## The phonon-limited resistivity at 300 K across crystals that contain titanium and how to hit a target

The aim here is to find, among 8 crystals that contain titanium, one with a phonon-limited resistivity at 300 K of 15.5 μΩ cm to within 0.1 μΩ cm. Each candidate is calculated in turn using r2SCAN in the unnamed plane-wave code.

From earlier calculations, we have the following values of Drude plasma energy for the candidates.

```
candidate,structure,Drude plasma energy (eV)
TiAl3Ni2,P4/mmm,4.490
Ti2TaC3,Immm,5.704
HfTiCN,P4/mmm,5.999
TiAlCuRh,F-43m,3.898
TiW2,CdI2 type,5.803
TiW3,P4/mmm,6.957
HfTiCN,R3m,6.173
TiTaAl4,Amm2,4.544
```

Looking at earlier results for crystals that contain titanium, a higher Drude plasma energy usually comes with a lower phonon-limited resistivity at 300 K. The search makes use of this.

The search opens with TiTaAl4, and its phonon-limited resistivity at 300 K is 15.8 μΩ cm. That is too high, so we turn to a crystal with a higher Drude plasma energy: Ti2TaC3, whose Drude plasma energy is 5.704 eV. It gives 15.5 μΩ cm. This crystal fits the target of 15.5 μΩ cm, which ends the search.